At which shear strain between [1-100] and [11-20] does NaLuS2 (R-3m) reach a minimum direct gap of 3.624 eV, within 0.008 eV? This is answered with r2SCAN calculations in the unnamed plane-wave code. Only the settings 0, +1.2, +2.4 and +3.6 % are available for calculation.

The first run, at 0 %, gives 3.667 eV. At the starting setting, which lies at one end of the range, the value came out too high. All remaining candidates lie on one side of this setting. Of these, +2.4 % was run next. Its result is 3.568 eV. A linear estimate from the last two runs places the target near +1.0 %. The run at +1.2 %, the nearest available setting, gives 3.618 eV. This result matches the target of 3.624 eV within the tolerance. The search ends here, after three runs.